Using UPET with PET-OMat-S, we change the strain along [110] under uniaxial stress for Hf5CN4 (I4/mmm) until its density lies within 0.02 g/cm³ of 13.86 g/cm³. No setting other than -4.5, -3, -1.5 and 0 % can be run.

A first calculation at 0 % yields 13.47 g/cm³. The current result is too low. Because stretching a crystal usually lowers its density, the step goes to -1.5 %. It gives 13.60 g/cm³.

A linear estimate based on the last two runs gives about -4.5 %. The closest setting available is -4.5 %, with 13.86 g/cm³. That meets the target 13.86 g/cm³ within the tolerance. Search complete after three runs.